## Progress on finding a wanted maximum gap near the Fermi level among point defects in crystals that contain scandium

We search 10 point defects in crystals that contain scandium for one with a maximum gap near the Fermi level of 2.1 eV, within 0.1 eV, and calculate the maximum gap near the Fermi level with PBEsol in GPAW 26.7.0 for one candidate at a time. The candidates and their distances to the site's neighbours, known from earlier calculations, appear in the table.

| candidate | crystal structure | defect | mean distance to neighbours (Å) |
|---|---|---|---|
| ScSb3Te2Se4 | – | Cd-doped, sheet, cell of 20 atoms | 2.932 |
| KScO2 | R-3m | 14.3% Hf | 2.119 |
| BaSrScTaO6 | F-43m | Hf-doped, cell of 40 atoms | 2.070 |
| Sc2Ti2O7 | C2/m | 16.7% Mg | 2.140 |
| Sc2AlN3 | P-3m1 | Cd-doped, cell of 24 atoms | 2.264 |
| NaScO2 | R-3m | Pb-doped, cell of 28 atoms | 2.321 |
| ScBi2SbTe6 | – | Pb-doped, sheet, cell of 20 atoms | 3.176 |
| ScAlIn2O6 | R3 | Pb-doped, cell of 40 atoms | 2.303 |
| Sc4AlInN6 | Cm | 12.5% Cd | 2.328 |
| ScAlO3 | R3c | 12.5% Pb | 2.262 |

The search relies on earlier results for point defects in crystals that contain scandium, in which a larger distance to the site's neighbours mostly comes with a smaller maximum gap near the Fermi level.

Our first calculation, for Cd-doped Sc2AlN3, yields a maximum gap near the Fermi level of 0.6 eV.

The result is too low, so we move to a crystal with a smaller distance to the site's neighbours: Hf-doped BaSrScTaO6, with 2.070 Å. It gives 3.1 eV.

A linear estimate from the last two results suggests a distance to the site's neighbours of roughly 2.148 Å. The closest remaining candidate is Sc2Ti2O7 with 16.7% Mg, with 2.140 Å, whose calculation yielded 3.6 eV.

The result for Sc2Ti2O7 with 16.7% Mg moves away from the target, against the rule of thumb, so distance to the site's neighbours does not decide everything. We continue the search. We are above the target and move to a larger distance to the site's neighbours: ScAlO3 with 12.5% Pb, at 2.262 Å, yields 2.1 eV.

This crystal is the one the search looks for, so it ends here.